This problem asks for the thickness of a film with (100) faces that brings the mean nearest-neighbour distance of Sr2FeCuSO3 (P4/nmm) to 2.1536 Å, within 0.0010 Å. Each run is a SevenNet-0 calculation in SevenNet. Runs are possible at 3.8, 5.8, 7.7 and 9.6 Å, and at no intermediate or other setting.

A first run is made at 9.6 Å. It gives 2.1667 Å. The first run, at the extreme setting, gave a value that was too high, which leaves only one direction open. The run at 5.8 Å comes next and yields 2.1536 Å. This is within the tolerance, and the search ends here.